The aim is to find the strain along [0001] under uniaxial stress at which Si3N4 (P6_3/m) has a transverse strain of 0.162 %, to within 0.040 %. I use SG4 in VASP 6.6.1. Runs are available at -2, -1, +1 and +2 % and at no other settings.

I start at −2 % and obtain 0.378 %. Result so far: too high. It is known that a crystal that is stretched in one direction usually shrinks across it, which points to +1 %. That run gives −0.193 %. The linear estimate from the last two runs is about −0.9 %. I run the closest setting, −1 %, and get 0.189 %. That is within the tolerance, so the search ends here.